Which of 9 crystals of space group R-3m has a density of 6.2 g/cm³, within 0.1 g/cm³? The density is calculated with PW91 in SIESTA 5.4.2, one candidate at a time. For all candidates, the mean atomic mass is known in advance. The values are as follows.

| candidate | mean atomic mass (u) |
|---|---|
| Ni4CuPdSn2 | 80.3 |
| TiRu | 74.5 |
| HfTaV4 | 93.9 |
| La4HfTi3O14 | 50.1 |
| FePd | 81.1 |
| CoRh | 80.9 |
| Y2Al5InN8 | 33.7 |
| In2TeN | 92.8 |
| YGaN2 | 46.7 |

In earlier results for crystals of space group R-3m, the mean atomic mass and the density mostly rise together: a higher mean atomic mass comes with a higher density. The search uses this.

The search starts with TiRu, which gives 8.2 g/cm³. The value lies above the target. Next comes La4HfTi3O14, which has a lower mean atomic mass, namely 50.1 u, and gives 6.2 g/cm³. The target was 6.2 g/cm³. This crystal meets it within the tolerance, so the search stops here.